Selecting from crystals of four elements by mean nearest-neighbour distance

Goal: among 9 crystals of four elements, a crystal with a mean nearest-neighbour distance of 2.7049 Å (within 0.0200 Å). Each candidate was run singly with MACE-MPA-0 in MACE.

Candidates, with their mean atomic mass already known:

| candidate | structure | mean atomic mass (u) |
|---|---|---|
| CoNiRuGe6 | C2/c | 72.72 |
| Ba3NbRhO7 | I4mm | 59.98 |
| Mg9Zn2CdO12 | C2/m | 27.25 |
| BaHf2PbO6 | Pm | 79.75 |
| ZnHgTeSe | P3m1 | 118.14 |
| InCu2AgAu2 | I4mm | 123.95 |
| ZnCo3Au3Pd | P4mm | 117.44 |
| Y2AlSi2Pb | C2/m | 78.03 |
| AlCoRuSn | P4mm | 76.42 |

Guide for the choice: in earlier results for crystals of four elements, those with a higher mean atomic mass mostly also had a larger mean nearest-neighbour distance.

A first calculation on CoNiRuGe6 gave a mean nearest-neighbour distance of 2.4748 Å.

Result too low. Moved to a higher mean atomic mass with ZnCo3Au3Pd (117.44 u): 2.6933 Å.

Its result lay within the tolerance, so this was the crystal looked for. The search ended after two runs.